We look among 14 crystals of two elements for one with a density of 5.54 g/cm³, within 0.30 g/cm³. The candidates are calculated one after the other with BLYP+D3(BJ), using VASP.

For each candidate we already know the mean atomic mass, as listed below.

```
candidate    structure  mean atomic mass (u)
MgTe          wurtzite                  76.0
InAs         rock salt                  94.9
CdCu3       Cu3Au type                  75.8
MgO           P6_3/mmc                  20.2
CoPd3       Cu3Au type                  94.5
ScF3         ReO3 type                  25.5
SiC           wurtzite                  20.0
TaSi2           P6_422                  79.0
BAs        zinc blende                  42.9
LaIn         CsCl type                 126.9
MgB2            P6/mmm                  15.3
MgS        zinc blende                  28.2
ScAl3       Cu3Au type                  31.5
TaN              P-62m                  97.5
```

Earlier results for crystals of two elements show that those with a higher mean atomic mass mostly have a higher density. This guides the choice of the next candidate.

1. For the first candidate, MgB2, the density comes out at 2.81 g/cm³.
2. That is too low, so the next candidate is a crystal with a higher mean atomic mass: BAs, whose mean atomic mass is 42.9 u. It gives 5.21 g/cm³.
3. The result is below the target. We therefore move to a higher mean atomic mass and take CdCu3 (75.8 u), which gives 9.54 g/cm³.

At this point the search stops. To fit, a crystal would need a mean atomic mass somewhere between 42.9 u and 75.8 u, as the rule behind the search and the values obtained so far suggest. None of the untried candidates has a mean atomic mass in that interval. The nearest value was 5.21 g/cm³, for BAs.